We now ask which of 12 crystals of four elements has a minimum direct gap of 2.653 eV, within 0.100 eV. The minimum direct gap is calculated with PBE in GPAW, one candidate at a time. The following table gives the formation energy for each candidate, as obtained in earlier calculations.

```
candidate    structure  formation energy (eV/atom)
ZrHfTi2S8           Pm                       -1.34
SiGe2Sn3O12         P2                       -1.63
NaAgBrCl           R3m                       -1.08
KCuTe2H2            Pm                       -0.17
Mg3Zn2CdTe6         Pm                       -0.66
Zn2WMoO8           I-4                       -1.77
K2ZrZnO4         F-43m                       -2.00
Li2AlGaTe4         I-4                       -0.68
SrCaZr2O6         Amm2                       -3.23
HgPbSeS           P3m1                       -0.30
Sr2HfTiO6         P4/m                       -3.20
In2Sb2Te5Se         Cm                       -0.20
```

Among crystals of four elements, a higher formation energy has mostly gone together with a smaller minimum direct gap in earlier results. This helps us decide which candidate to try next.

The calculation for Mg3Zn2CdTe6 comes first and gives 1.193 eV.

The result is below the target. We therefore choose a candidate with a lower formation energy, namely K2ZrZnO4 at -2.00 eV/atom, and obtain 2.110 eV.

Since the value is too low, the next candidate should have a lower formation energy. We take Sr2HfTiO6, with -3.20 eV/atom, which gives 2.709 eV.

This is close enough to the target, so we have found the crystal in question.